Calculations with AFQMC, performed in the unnamed code with VASP 6.6.1, are used to find the pressure at which SrSiO3 (cubic perovskite) has a lattice parameter a of 3.6083 Å, allowing a deviation of 0.0040 Å. Calculations are available only at the settings 0, 5, 10 and 15 GPa.

A first calculation at 0 GPa gives a value of 3.6563 Å.

It is established that pressure usually shortens the lattice parameters. Since the value so far is too high, the search moved to 10 GPa, where the calculation gave 3.6077 Å.

This meets the target of 3.6083 Å within the tolerance, and the search concludes after two runs.

Interpolation between the runs suggests that 3.6083 Å is reached precisely at about 9.88 GPa.